The question was at which biaxial strain in the (0001) plane the mean nearest-neighbour distance of Ga2PN (P3m1) would reach 2.1038 Å, within 0.0010 Å, and we answered it with PBE calculations in VASP 6.6.1. Only the settings -1, 0, +1 and +2 % are admissible for the calculations.

We opened with a run at 0 %. It returned 2.0895 Å. Since stretching a crystal usually moves its atoms apart, and our value was too low, we went to +2 % next. It came out at 2.1042 Å. This result was close enough to the target of 2.1038 Å, and the search ended after two runs.